Matching a required effective hole mass among crystals that contain fluorine

One at a time, candidates from 9 crystals that contain fluorine are calculated with optB88-vdW in SIESTA until one shows an effective hole mass of 1.931 mₑ, within 0.100 mₑ. From earlier calculations, the band gaps of the candidates are as follows.

| candidate | band gap (eV) |
|---|---|
| CaMgBiF (P4/nmm) | 0.8 |
| SrPbF4 (R-3m) | 4.6 |
| CaZnBiF (P4/nmm) | 0.3 |
| LiScH2F2 (R3m) | 3.0 |
| MgHgHF3 (Cmcm) | 3.1 |
| MgCdHF3 (Cmcm) | 4.3 |
| LiInH2F2 (R3m) | 2.1 |
| ZnPb2F6 (I4/mmm) | 4.0 |
| GaF3 (R-3c) | 4.6 |

Previous results for crystals that contain fluorine show band gap and effective hole mass rising mostly together, those with a larger band gap having a larger effective hole mass. This guides the selection.

LiInH2F2 is taken first, with a result of 0.896 mₑ.

Too low a result calls for a larger band gap. The choice falls on MgHgHF3, whose band gap is 3.1 eV, and it gives 1.868 mₑ.

This crystal meets the target, and the search ends after two runs.